## Formation energy among crystals of space group F-43m

Calculations with LDA in VASP 6.6.1 are made, one candidate after another, to find which of 8 crystals of space group F-43m reaches a formation energy of -0.516 eV/atom within 0.050 eV/atom. As a guide, the table below gives the mean atomic mass, which is known for every candidate:

| candidate | mean atomic mass (u) |
|---|---|
| TaAlAgIr | 127.01 |
| TaAlCuAg | 94.84 |
| MgZrInIr | 105.64 |
| Zn4TeO7 | 41.76 |
| Zn4SeO7 | 37.71 |
| NiCu2Sn | 76.12 |
| TiIrWMo | 129.97 |
| Zn4SO7 | 33.80 |

The choice follows a trend seen in earlier results for crystals of space group F-43m, in which a higher mean atomic mass mostly goes with a higher formation energy.

The first calculation concerns Zn4TeO7, and the result is -1.534 eV/atom.

This is too low, so a crystal with a higher mean atomic mass is taken next: MgZrInIr, whose mean atomic mass is 105.64 u. It gives -0.547 eV/atom.

Since this result is within the tolerance, the crystal in question is the one looked for.